We search 11 crystals of space group P4/mmm that contain oxygen for a density of states near the Fermi level of 0.18 states/eV per atom, within 0.02 states/eV per atom, calculating one candidate at a time with AM05 in VASP 6.6.1. The structures used here had been relaxed with r2SCAN in a previous step. The known mean atomic mass of the candidates is as follows.

| candidate | mean atomic mass (u) |
|---|---|
| Ba2TaBiO6 | 76 |
| KLaNb2O6 | 46 |
| ZrNbPb2O6 | 69 |
| Ca2TaBiO6 | 57 |
| La2AlBiO6 | 61 |
| NaLaNb2O6 | 44 |
| ScTaCd2O6 | 55 |
| Sr2RuSnO6 | 49 |
| TaPb2BiO6 | 90 |
| Ca2Ni2O5 | 31 |
| BaSrCo2O6 | 44 |

The choice is guided by earlier results for crystals of space group P4/mmm that contain oxygen, in which a higher mean atomic mass mostly coincides with a lower density of states near the Fermi level.

For the first candidate, KLaNb2O6, the density of states near the Fermi level comes out as 0.29 states/eV per atom. This lies above the target. With its higher mean atomic mass of 55 u, ScTaCd2O6 is calculated next and gives 0.18 states/eV per atom. This result lies within the tolerance, so this crystal is the one looked for.